Consider ZrOs2 (P6_3/mmc). Calculations with SevenNet-0 in SevenNet are used to find the pressure at which its mean nearest-neighbour distance equals 2.719 Å, to within 0.001 Å. In this exercise the calculations can be carried out only at the settings 0, 1.5, 3 and 4.5 GPa, so the answer must be chosen from among these values.

Our first run is made at 1.5 GPa, and it gives 2.722 Å. So far the value is too high. Since pressure usually brings the atoms closer together, the next setting should lie on the side that corrects this, and we therefore try 3 GPa, which gives 2.717 Å. The target of 2.719 Å falls between the results for 1.5 GPa and 3 GPa, two neighbouring settings, and neither of these results lies within the tolerance. The nearer is 3 GPa, at 2.717 Å. If the result changed linearly between the two settings, the target would be reached at about 2.4 GPa.